Finding the shear strain between [1-100] and [11-20] at which Al (P6_3/mmc) reaches a given mean nearest-neighbour distance

The task is to determine the shear strain between [1-100] and [11-20] that brings the mean nearest-neighbour distance of Al (P6_3/mmc) to 2.8342 Å, allowing a deviation of 0.0010 Å. Each run is a PBE calculation in GPAW 26.7.0. Consider only 0, +0.75, +1.5 and +2.25 %, since runs at any other setting are not possible here.

The first run, at 0 %, gives 2.8524 Å. The first value is too high, and it was obtained at an end of the range. Only one direction is left. Setting +0.75 % gives 2.8441 Å. A linear estimate based on the last two runs gives about +1.64 %. At +1.5 %, the nearest available setting, the result is 2.8349 Å. This meets the target of 2.8342 Å within the tolerance. The search ends after three runs.

The following table lists each run in turn, from first to last.

```
strain (%)  mean nearest-neighbour distance (Å)
0                                        2.8524
0.75                                     2.8441
1.5                                      2.8349
```